# MoS2 (P6_3/mmc): the strain along [0001] under uniaxial stress required for a prescribed band gap

The aim was to find the strain along [0001] under uniaxial stress that brings the band gap of MoS2 (P6_3/mmc) to 1.00 eV, within a tolerance of 0.01 eV, on the basis of r2SCAN+D3(BJ) calculations carried out in VASP 6.6.1. Runs can be carried out only at 0, +0.75, +1.5 and +2.25 %, with no intermediate settings.

A first calculation at +2.25 % gives a value of 1.12 eV. With the first run placed at one end of the range of settings and its result too high, all remaining candidates lie on a single side. Among them, +1.5 % comes next, and it gives 1.08 eV.

A straight line through the last two runs reaches the target at about 0.00 %. The nearest available setting is 0 %, which gives 1.00 eV. With this result inside the tolerance, the search stops, having taken three runs in total.